Our aim was to locate the pressure at which ZnSe (zinc blende) has a band gap of 2.406 eV, allowing a deviation of 0.007 eV, and we did this through a series of HSE06 calculations in VASP 6.6.1. The set of settings we were able to run comprises 0, 0.5, 1 and 2 GPa and nothing else.

At 0 GPa, the first calculation returned 2.366 eV. Since the first result was too low and had come from a setting at the edge of the range, every remaining candidate lay on a single side of it. The search moved to 0.5 GPa, and this run gave 2.407 eV. This lies within the tolerance, so the search ended here after two runs. The runs suggest, by interpolation, that the precise value of 2.406 eV would be obtained at around 0.488 GPa.